Problem: which of 12 crystals that contain gallium has a formation energy of -0.916 eV/atom, within 0.100 eV/atom? The formation energy is calculated with PBEsol in CP2K, one candidate at a time. From earlier calculations, the candidates have the mean nearest-neighbour distances shown in the table.

```
candidate          mean nearest-neighbour distance (Å)
ZnGa2O4 (spinel)                                 1.989
Ba3GaO (Pm-3m)                                   2.940
Ga3BSb4 (R3m)                                    2.527
LuGaO3 (P6_3/mmc)                                1.994
GaFe3C (Pm-3m)                                   2.018
LuGaO3 (R-3c)                                    2.008
GaAlN2 (P4/mmm)                                  2.080
GaInTeSe (Fmmm)                                  2.716
YGaN2 (P-4m2)                                    2.074
Al5GaAs6 (P3m1)                                  2.477
Ga4Sb3P (P-43m)                                  2.516
Al2GaIn2P5 (R3m)                                 2.403
```

Guide for the choice: in earlier results for crystals that contain gallium, the formation energy is mostly higher where the mean nearest-neighbour distance is larger. Starting with Ga3BSb4, the result is 0.131 eV/atom. Above the target: a smaller mean nearest-neighbour distance is needed, and GaAlN2, at 2.080 Å, gives -0.762 eV/atom. From the last two results, a linear estimate points to a mean nearest-neighbour distance of about 2.003 Å. Of the remaining crystals, LuGaO3 (R-3c), at 2.008 Å, is nearest. It gives -2.662 eV/atom. By a linear estimate from the last two results, the target lies at a mean nearest-neighbour distance near 2.074 Å. Closest among the rest is YGaN2, at 2.074 Å, which gives -0.895 eV/atom. Since this result meets the target within the tolerance, this crystal is the answer.